Adjusting the biaxial strain in the (0001) plane to obtain a chosen minimum direct gap for Mg3P2 (P-3m1)

This study searches for the biaxial strain in the (0001) plane that brings the minimum direct gap of Mg3P2 (P-3m1) to 2.404 eV, to within 0.020 eV, using G0W0@LDA calculations in ABINIT. Structural relaxation was carried out in advance with PBEsol, and the values were calculated for those structures. Only the settings -1, -0.5, 0, +0.5 and +1 % were available for the runs.

Starting from 0 %, the first result is 2.494 eV. As the result is too high and the direction of change is not yet known, we try +1 % next and obtain 2.315 eV. According to a straight line through the previous two runs, the target lies at about +0.50 %. At +0.5 %, the setting closest to this, the calculation gives 2.405 eV. The value is close enough to the target, and the search ends after three runs.

The table below lists all runs described above, in the order in which they were made.

| strain (%) | minimum direct gap (eV) |
|---|---|
| 0 | 2.494 |
| 1 | 2.315 |
| 0.5 | 2.405 |